Which of the crystals that contain aluminium has the wanted maximum zone-centre phonon frequency without LO shift?

Among 15 crystals that contain aluminium, the one with a maximum zone-centre phonon frequency without LO shift of 250.01 cm⁻¹ is to be found, to within 20.00 cm⁻¹. The candidates are calculated one at a time in VASP with PBE. Before the search is started, the known values of mean nearest-neighbour distance for the candidates are listed, taken from earlier calculations.

| candidate | mean nearest-neighbour distance (Å) |
|---|---|
| AlAgO2 (P6_3/mmc) | 1.985 |
| GaAl3N4 (Pmm2) | 1.905 |
| Al2GaInSb4 (P-4m2) | 2.722 |
| Sc2AlInN4 (P2/m) | 2.196 |
| Al4As3P (I-42m) | 2.429 |
| Al2GaInN4 (P-42m) | 1.960 |
| TaAlPb2O6 (P4/mmm) | 2.107 |
| AlF3 (R-3c) | 1.822 |
| Al3Ga2InN6 (P3m1) | 1.939 |
| ScAlAu (half-Heusler) | 2.744 |
| AlCo2Ir (P4/mmm) | 2.502 |
| La2AlCu (P4/mmm) | 3.215 |
| NbAlRu2 (Heusler) | 2.677 |
| Al5Ag (C2/m) | 2.823 |
| Ti3AlSi (Pm-3m) | 2.489 |

The choice of candidates can be guided by earlier results for crystals that contain aluminium. In those, the maximum zone-centre phonon frequency without LO shift was mostly lower when the mean nearest-neighbour distance was larger. The calculation is first made for AlF3, giving 685.20 cm⁻¹. The value is too high. The next candidate is therefore NbAlRu2, whose mean nearest-neighbour distance of 2.677 Å is larger, and 295.71 cm⁻¹ is found for it. By a linear estimate through the last two points, a mean nearest-neighbour distance of about 2.777 Å would be needed. Of the candidates not yet calculated, ScAlAu comes nearest, at 2.744 Å, and its result is 240.11 cm⁻¹. With this crystal the target is reached, so no further candidates need to be calculated.